Which biaxial strain in the (11-20) plane gives the target volume per atom for SiC (P6_3mc)

Using LAMMPS 22 Jul 2025 with Vashishta, I looked for the biaxial strain in the (11-20) plane at which the volume per atom of SiC (P6_3mc) came to 10.748 Å³, allowing a deviation of 0.020 Å³. I was limited to runs at 0, +1, +2 and +3 %, so no intermediate settings were tried.

Starting at 0 %, I got 10.313 Å³. With the result too low, I used the fact that stretching a crystal usually gives it more volume to pick the side of the next step. +2 % gave 10.595 Å³.

From a linear estimate based on the last two runs, the target lay at about +3.1 %. I used +3 %, the nearest setting available, and got 10.748 Å³. With that run inside the tolerance, the search was complete after three runs.

The runs described above, in the order they were made, were as follows:

```
strain (%)  volume per atom (Å³)
0                         10.313
2                         10.595
3                         10.748
```